To locate the share of Te replaced by Se at which BeTe (zinc blende) attains a density of 5.075 g/cm³ within 0.050 g/cm³, we performed GFN1-xTB calculations in tblite at several settings. Only the settings 0, 25, 50, 75 and 100 % are admissible in the runs, which means that the search proceeds over these values alone.

Starting at 100 %, we obtain 4.294 g/cm³. With the first run placed at the outermost setting and its result below the target, every remaining candidate lies on one side. The next step is 50 %, and it gives 4.829 g/cm³. From a straight line through the last two points, the target should lie at about 27 %. The closest setting that can be used is 25 %, which yields 5.071 g/cm³. Since this falls inside the tolerance, the search ends, after three runs in total.

The runs described above are listed in the table below in the order in which they were carried out.

| share replaced (%) | density (g/cm³) |
|---|---|
| 100 | 4.294 |
| 50 | 4.829 |
| 25 | 5.071 |